## Which of the crystals that contain gallium meets a target effective electron mass

Target: an effective electron mass of 0.129 mₑ, within 0.020 mₑ. Candidates: 14 crystals that contain gallium. Method: PBEsol in VASP, one candidate per run. The band gap of every candidate is known from earlier calculations:

| candidate | structure | band gap (eV) |
|---|---|---|
| Zn3AlGaN4 | Cc | 0.90 |
| Al6GaInN8 | Pm | 2.45 |
| GaInB2N4 | Amm2 | 1.81 |
| Al2Ga3Sb3As2 | Cm | 0.32 |
| CsGaF4 | I-4m2 | 5.65 |
| YGaN2 | R-3m | 1.44 |
| ScGaCu2O4 | P312 | 1.61 |
| LiGaC | P6_3/mmc | 1.04 |
| AlGa8InAs10 | P-4 | 0.39 |
| Ga2CdO4 | Cc | 0.99 |
| Al5GaAg6O12 | P-31m | 1.45 |
| AlGa2P2N | Cm | 0.31 |
| LaYGa2O6 | R32 | 3.84 |
| Sc2AlGa4InAs8 | Pm | 0.48 |

Among crystals that contain gallium, earlier results link a larger band gap to a larger effective electron mass in most cases. The search uses this.

Candidate one is GaInB2N4, at 0.271 mₑ. The value exceeds the target, which points to a smaller band gap. Zn3AlGaN4, with 0.90 eV, gives 0.231 mₑ. A smaller band gap should lower the result, so AlGa2P2N (0.31 eV) follows and gives 0.127 mₑ. This crystal fits the target, and no further candidates are needed.